Which pressure gives BN (wurtzite) a lattice parameter a of 2.5301 Å, within 0.0009 Å? Runs with r2SCAN+D3(BJ) in GPAW settle the question. Calculations are available only at the following settings: 0, 3, 6 and 9 GPa.

The search begins at 0 GPa, with a result of 2.5368 Å. It is known that pressure usually shortens the lattice parameters. As the value is too high, the search moves to 6 GPa and obtains 2.5243 Å. Drawing a straight line through the last two results puts the target near 3.2 GPa. At 3 GPa, the nearest setting, the value is 2.5304 Å. The value falls inside the tolerance around the target, 2.5301 Å, and the search ends.